# Screening crystals of space group R-3m that contain tin for a target maximum zone-centre phonon frequency without LO shift

Among 11 crystals of space group R-3m that contain tin, a crystal is sought whose maximum zone-centre phonon frequency without LO shift equals 388.5 cm⁻¹ to within 30.0 cm⁻¹. Candidates are calculated one after the other with SevenNet-0 in SevenNet. The table below gives, for each candidate, the mean nearest-neighbour distance from earlier calculations.

| candidate | mean nearest-neighbour distance (Å) |
|---|---|
| Na2Sn2O3 | 2.281 |
| Co3Sn2Te2 | 2.542 |
| HfSnS4 | 2.678 |
| Ba4ZnCdSn2 | 3.615 |
| Ge3Sn3N8 | 2.060 |
| TiSn3Se8 | 2.653 |
| CdSnF4 | 2.406 |
| SiSn | 2.484 |
| Rb2Sn2O3 | 2.381 |
| Zr3Sn3N8 | 2.144 |
| Ba4TlCdSn2 | 3.694 |

The choice is guided by earlier results for crystals of space group R-3m that contain tin, in which those with a larger mean nearest-neighbour distance mostly have a lower maximum zone-centre phonon frequency without LO shift.

Starting with Ba4ZnCdSn2, the calculation gives a maximum zone-centre phonon frequency without LO shift of 62.0 cm⁻¹. As the value falls short of the target, the next candidate is chosen with a smaller mean nearest-neighbour distance. This is HfSnS4 (2.678 Å), which yields 282.6 cm⁻¹. A straight line through the last two results puts the target at a mean nearest-neighbour distance of about 2.228 Å. Of the remaining candidates, Na2Sn2O3 comes nearest (2.281 Å), and it gives 653.4 cm⁻¹. A straight line through the last two results puts the target at a mean nearest-neighbour distance of about 2.565 Å. Co3Sn2Te2 comes nearest among those left, at 2.542 Å. It gives 310.5 cm⁻¹. A straight line through the last two results puts the target at a mean nearest-neighbour distance of about 2.483 Å. Of those left, SiSn comes nearest (2.484 Å), and it gives 404.5 cm⁻¹. This crystal is therefore the one sought, and the search ends.